**Search over share of Cl replaced by Br for a chosen maximum zone-centre vibration frequency of LaCl3 (P6_3/m)**

For LaCl3 (P6_3/m), the share of Cl replaced by Br giving a maximum zone-centre vibration frequency of 229.62 cm⁻¹, to within 6.00 cm⁻¹, was sought through a series of calculations with PBEsol in the unnamed code. Only the settings 0, 16.7, 66.7, 83.3 and 100 % were open to calculation.

Starting at 0 %, the calculation returned 250.23 cm⁻¹. At the outermost setting, the first run had returned a value above the target. The search continued on the one remaining side with 66.7 %, which gave 212.56 cm⁻¹. From the last two runs, a linear estimate placed the target at roughly 36 %. The nearest setting available was 16.7 %, which gave 241.30 cm⁻¹. The results for the neighbouring settings 16.7 % and 66.7 % lay on either side of 229.62 cm⁻¹, and both were outside the tolerance. The closest was 241.30 cm⁻¹, obtained with 16.7 %. Interpolating linearly between the two results gave about 37 % for the target.